**A crystal with the wanted minimum direct gap among crystals that contain lead**

Among 13 crystals that contain lead, I looked for one with a minimum direct gap of 1.03 eV, within 0.10 eV, calculating one at a time with HSE06 in VASP. These calculations start from structures that had already been relaxed with r2SCAN. Each candidate's mean atomic mass was known in advance:

```
candidate          structure  mean atomic mass (u)
Ti2SnPb3O9                Cm                 65.34
In2Pb2O5                Ima2                 80.45
TaPb2BiO6               Pmm2                 90.03
Ca2Pb                   Pnma                 95.79
Ge4PbO9                   C2                 45.84
HfSnPb2O6               C2/m                 80.76
Zn3Pb3Te5S              P3m1                123.98
BeAg2PbSe4               I-4                 93.48
PbZrO3      cubic perovskite                 69.28
Pb3Te2Se               P-3m1                159.30
Pb5Te4Se              I4/mmm                162.54
Pb3SeS2                P-3m1                127.45
HfSnPb2O6             P4/mmm                 80.76
```

The guide here was a trend from earlier results for crystals that contain lead, in which a higher mean atomic mass mostly comes with a smaller minimum direct gap.

1. Ge4PbO9 came first and gave 5.43 eV.
2. That is too high, so the next candidate needed a higher mean atomic mass: Pb3Te2Se, with 159.30 u. It gave 1.09 eV.

That puts it within the tolerance, so I stopped the search with this crystal.